### Finding the biaxial strain in its plane that gives TaPtS4 (single layer) a target film height

We want to find the biaxial strain in its plane at which TaPtS4 (single layer) has a film height of 2.768 Å, to within 0.009 Å, using PBE in the unnamed plane-wave code. Because runs can only be done at 0, +1.5, +3 and +4.5 %, the question has to be settled at one of these settings.

At +3 %, the first calculation yields 2.711 Å. This is too low, and a single run does not tell us which way to go, so a second run is made at +1.5 %. It gives 2.771 Å.

That is close enough to the target of 2.768 Å, and no further runs are needed. If we interpolate between the runs, the value would be exactly 2.768 Å at roughly +1.58 %.